Films with (100) faces: screening by minimum direct gap

This record asks which of 14 films with (100) faces has a minimum direct gap of 1.0 eV, to within 0.1 eV. The minimum direct gap is calculated for one candidate at a time with PBE in VASP 6.6.1. The candidates and their mean nearest-neighbour distances, as obtained in earlier calculations, are as follows:

| candidate | crystal structure | film | mean nearest-neighbour distance (Å) |
|---|---|---|---|
| LiBeP(100) | P4/nmm | 7.2 Å | 2.258 |
| TaNbO5(100) | Pmn2_1 | 5.8 Å | 1.876 |
| Sr4Bi2O(100) | I4/mmm | 5.1 Å | 2.840 |
| Ga2O3(100) | C2/m | 6.1 Å | 1.888 |
| In5Sb2As3(100) | Imm2 | 4.5 Å | 2.674 |
| Al4GaP5(100) | I-4m2 | 7.8 Å | 2.348 |
| SiO2(100) | Pna2_1 | 5.1 Å | 1.630 |
| HfTiO4(100) | P-42_1m | 7.1 Å | 1.916 |
| YTaO4(100) | I-4m2 | 8.0 Å | 1.982 |
| AlB2N3(100) | I-4m2 | 6.8 Å | 1.597 |
| ZrO2(100) | P4_2/mnm | 4.9 Å | 1.977 |
| Mg2ZnO3(100) | C2/m | 12.8 Å | 2.122 |
| GaInP2(100) | Pmn2_1 | 8.1 Å | 2.401 |
| AlGa3O6(100) | – | 12 Å, Al at the surface | 1.876 |

The choice was guided by earlier results for films with (100) faces: where the mean nearest-neighbour distance is larger, the minimum direct gap is mostly smaller.

The search begins with Ga2O3(100), whose minimum direct gap comes out at 2.1 eV. As the result exceeds the target, the next candidate has a larger mean nearest-neighbour distance. LiBeP(100) (2.258 Å) yields 1.9 eV. With the result too high, the next choice is GaInP2(100), which has a larger mean nearest-neighbour distance (2.401 Å). The calculation gives 1.7 eV. Too high. Moving to a larger mean nearest-neighbour distance, the search takes In5Sb2As3(100), at 2.674 Å, which returns 1.4 eV. To bring the value down, a candidate with a larger mean nearest-neighbour distance is needed. Sr4Bi2O(100), whose mean nearest-neighbour distance is 2.840 Å, gives 0.6 eV. The search ended without a match. On the results gathered and the rule that guided the search, the wanted crystal should have a mean nearest-neighbour distance between 2.674 Å and 2.840 Å, but none of the untried candidates falls in that range. The closest result was that of In5Sb2As3(100), at 1.4 eV.